### Selecting crystals that contain oxygen by their longitudinal speed of sound

We looked for a longitudinal speed of sound of 6.900 km/s, within 0.090 km/s, among 14 crystals that contain oxygen. One candidate at a time was calculated with MACE-MPA-0 in MACE 0.3.16.

For each candidate, the volume per atom has been calculated previously. The values are collected below.

| candidate | structure | volume per atom (Å³) |
|---|---|---|
| Ba2CaTi3O9 | Cmm2 | 13.121 |
| ZrNbO4 | Pmc2_1 | 11.666 |
| HfSiN2O | Cm | 14.310 |
| BaSr2Ru3O9 | P4/mmm | 12.877 |
| TaNb3O8 | Cmmm | 12.199 |
| Sr2SiGeO6 | Fm-3m | 10.722 |
| SrCaHf2O6 | Fm-3m | 14.001 |
| ScGaIn2O6 | P-6m2 | 12.630 |
| ZrHfPb2O6 | P4/mmm | 14.636 |
| Mg2TiGeO6 | C2/m | 9.735 |
| Nb3SnPb2O9 | P4/mmm | 13.944 |
| Ti3AlO6 | R3 | 10.158 |
| LiTaO2 | P6_3/mmc | 9.857 |
| IrWO5 | Amm2 | 13.679 |

The search is guided by a trend seen in earlier results for crystals that contain oxygen. In these, a larger volume per atom is mostly accompanied by a lower longitudinal speed of sound.

The first candidate was ZrNbO4, with a longitudinal speed of sound of 6.117 km/s. To raise the result, the next candidate needed a smaller volume per atom. Ti3AlO6, with 10.158 Å³, gave 8.098 km/s. The last two results define a straight line that reaches the target at a volume per atom of about 11.070 Å³. The nearest remaining candidate, Sr2SiGeO6 with 10.722 Å³, gave 7.688 km/s. The search ended without a match. Given the results so far and the rule that guided the search, the wanted crystal should have a volume per atom between 10.722 Å³ and 11.666 Å³. None of the untried candidates falls within this interval. The closest result was that of ZrNbO4, at 6.117 km/s.